Which of 8 crystals of space group P-6m2 that contain nitrogen has a mean nearest-neighbour distance of 2.17 Å, within 0.02 Å? Candidates are calculated one by one, using r2SCAN+D3(BJ)-ATM in the unnamed code. Each candidate's mean atomic mass is known in advance, as shown here.

| candidate | mean atomic mass (u) |
|---|---|
| TaNbN2 | 75 |
| ZnSnN2 | 53 |
| ZnGeN2 | 42 |
| Nb4CN3 | 53 |
| ZnSiN2 | 30 |
| TaMo2N3 | 69 |
| AlBPN | 21 |
| Al4B4As3PN4 | 29 |

Past results for crystals of space group P-6m2 that contain nitrogen suggest that a higher mean atomic mass mostly means a larger mean nearest-neighbour distance, and this is used to guide the search. The first candidate is ZnSiN2, with a mean nearest-neighbour distance of 1.80 Å. The value falls short of the target. We therefore moved to TaMo2N3, whose mean atomic mass is higher at 69 u, and obtained 2.18 Å. This crystal meets the requirement, and no further candidates need checking.